### Formation energy across crystals that contain molybdenum: progress toward a match

We have been working through 14 crystals that contain molybdenum to find one with a formation energy of −0.3037 eV/atom, within 0.0600 eV/atom, by calculating the formation energy of each candidate in turn with PET-OMAD-S in UPET 0.3.1.

The table below gives the mean atomic mass of each candidate, which was known before the search began.

| candidate | structure | mean atomic mass (u) |
|---|---|---|
| TiNbMo2 | F-43m | 83.17 |
| Zr2TiMoN4 | I-4m2 | 47.79 |
| MoP | P4/nmm | 63.46 |
| Zr3MoN4 | P-6m2 | 53.21 |
| WMoSi2Ge2 | Amm2 | 80.20 |
| TiMoSi | Fmmm | 57.30 |
| VMo4 | Fmmm | 86.95 |
| Mo6SbTe8 | R-3 | 114.55 |
| Zn3MoN4 | P2_1 | 43.51 |
| WMoSi4 | P4/mmm | 65.36 |
| CuPtMo6 | Pm-3 | 104.29 |
| NbMoSi4 | Cmme | 50.20 |
| Pt2MoSi3 | Pmc2_1 | 95.06 |
| Mo4SiGe7 | Pm | 76.69 |

Among crystals that contain molybdenum, a higher mean atomic mass has generally gone together with a higher formation energy in earlier results, so the search was steered accordingly.

The first candidate was NbMoSi4, whose formation energy came out as −0.5747 eV/atom. That was lower than wanted, so the search continued with MoP, which has a higher mean atomic mass at 63.46 u. Its result was −0.6177 eV/atom. With MoP, the result moved away from the target instead of toward it, a reminder that the mean atomic mass does not decide everything. The search continued. Since the value lay below the target, the next candidate was Mo4SiGe7, which has a higher mean atomic mass of 76.69 u, and its calculation returned −0.2932 eV/atom. This is the crystal that was sought, so the search ended here after three runs.